Finding the biaxial strain in the (001) plane that gives SiSn (Pmma) a target mean nearest-neighbour distance

Goal: a mean nearest-neighbour distance of 2.510 Å (tolerance 0.002 Å) for SiSn (Pmma), by adjusting the biaxial strain in the (001) plane. Method: PET-MAD-S 1.6 in UPET. The available settings are limited to -1.5, -0.75, 0, +0.75 and +1.5 %, and I have no runs at any other value.

I began with a run at 0 %, which gave 2.516 Å. The value so far is too high. Since stretching a crystal usually moves its atoms apart, I moved to -0.75 %, which gave 2.507 Å. This search stops without a setting that meets the tolerance. The target of 2.510 Å falls between the results of the adjacent settings -0.75 % and 0 %, and neither is close enough. The best available is -0.75 %, which gave 2.507 Å. A linear estimate between them places the target at about -0.50 %.